Screening crystals that contain bromine for a target band gap

The aim is to find, among 13 crystals that contain bromine, one with a band gap of 0.557 eV, within 0.090 eV. We calculate the band gap for one candidate at a time with PBE+D3(BJ) in VASP. These calculations start from structures that were relaxed with PBE beforehand. For each candidate, the mean atomic mass is already available:

| candidate | mean atomic mass (u) |
|---|---|
| Cs2Au2I3Br3 (Fmm2) | 128.02 |
| Ag2BrCl (Imma) | 82.77 |
| CsAuBr3 (I4/mmm) | 113.92 |
| Li3AgBrCl3 (I4mm) | 39.37 |
| CsRbSn2Br6 (P4/mmm) | 93.52 |
| Cs2Au2I5Br (Fmm2) | 137.42 |
| ZnHgBiBr (P3m1) | 138.71 |
| Au4Br2N3Cl (C2) | 102.52 |
| Au4BrN3Cl2 (C2) | 98.07 |
| Cs3La3Si2Br4 (Cc) | 99.27 |
| CsTlBrF2 (Imm2) | 91.04 |
| CsRbGe2Br6 (P4/mmm) | 84.31 |
| CsRbPb2Br6 (P4/mmm) | 111.22 |

Since earlier results for crystals that contain bromine show a higher mean atomic mass mostly going with a smaller band gap, the search follows that pattern when choosing candidates.

A first calculation for ZnHgBiBr gives a band gap of 0.000 eV.

Too low. We move to a lower mean atomic mass and try CsAuBr3 (113.92 u), which gives 0.659 eV.

Since that is too high, we pick Cs2Au2I3Br3, whose mean atomic mass is higher at 128.02 u. Its result is 0.597 eV.

This is the crystal the search was after, found after three runs.